# Search over the strain along [001] under uniaxial stress for a target volume per atom of Co2PdPtSi2 (P-4m2)

We searched for the strain along [001] under uniaxial stress that brought the volume per atom of Co2PdPtSi2 (P-4m2) to 13.56 Å³, within 0.02 Å³, using PET-OMAD-S calculations performed with UPET 0.3.1. The grid of settings comprised 0, +1.5, +3 and +4.5 % only.

Starting at +1.5 %, we obtained 13.40 Å³.

The result was too low. It is known that stretching a crystal usually gives it more volume. The search therefore moved to +3 %, and this run gave 13.50 Å³.

A linear estimate from the last two runs placed the target near +3.9 %, so the next run was made at +4.5 %, the closest available setting. It gave 13.61 Å³.

Although the target of 13.56 Å³ fell between the results of the adjacent settings +3 % and +4.5 %, neither was within the tolerance. The nearest result was 13.61 Å³, obtained with +4.5 %. Interpolating linearly gave an estimate of about +3.8 % for the target.

The following table summarizes every run carried out for this section, in chronological order.

```
strain (%)	volume per atom (Å³)
1.5	13.40
3	13.50
4.5	13.61
```